### Finding the biaxial strain in the (0001) plane that gives MgZnO2 (P3m1) a set density

At which biaxial strain in the (0001) plane does the density of MgZnO2 (P3m1) come to 4.15 g/cm³, within 0.01 g/cm³? We find out with PET-OMat-S in UPET 0.3.1. Our data set gives results at -2, -1, 0, +1 and +2 % only.

The first run, at 0 %, gives 4.11 g/cm³. Physics points the way here: stretching a crystal usually lowers its density. With the value too low, we pick −1 %. The result is 4.15 g/cm³. That is close enough to 4.15 g/cm³, and we stop here after two runs.